### A search of crystals with the spinel structure for a given lattice parameter a

Which of 15 crystals with the spinel structure has a lattice parameter a of 9.816 Å, within 0.100 Å? The lattice parameter a is calculated for one candidate at a time with PBE in VASP.

Known values of the mean atomic mass for the candidates are as follows.

```
candidate  mean atomic mass (u)
ZnCo2Se4                  71.30
MnGa2O4                   36.91
CuRh2S4                   56.80
ZnCo2Te4                  99.09
V2ZnSe4                   69.02
ZnCo2S4                   44.50
Al2CdTe4                  96.68
Cd2SnO4                   58.22
CoNi2S4                   43.51
ZnFe2Se4                  70.42
MnFe2O4                   32.95
La2CdS4                   74.07
ZnCr2O4                   33.34
Ga2CuO4                   38.14
LiMn2S4                   35.01
```

In earlier results for crystals with the spinel structure, those with a higher mean atomic mass mostly also had a larger lattice parameter a. This trend is used to decide which candidate to try next.

The first candidate is CoNi2S4, with a lattice parameter a of 9.388 Å. Since the value is too low, the next crystal should have a higher mean atomic mass. The choice is CuRh2S4, at 56.80 u, and it yields 9.867 Å. That is within the tolerance, so this is the crystal the search was meant to find.